### Search over biaxial strain in the (110) plane for a chosen in-plane stress of BaSrHf2O6 (P4/mmm)

This section searches for the biaxial strain in the (110) plane at which BaSrHf2O6 (P4/mmm) has an in-plane stress of -2.144 GPa, within 0.500 GPa. The runs use RPBE in SIESTA. The data set covers -1.6, -0.8, +0.8 and +1.6 % and no intermediate settings.

First, at +1.6 %: 4.624 GPa. So far the result is too high, and more stretching needs more tensile stress. This points to +0.8 % as the next setting. It gives 2.239 GPa. Drawing a straight line through the last two results puts the target near -0.67 %. The closest setting on offer, -0.8 %, gives -2.468 GPa. This is within the tolerance, so the search ends here.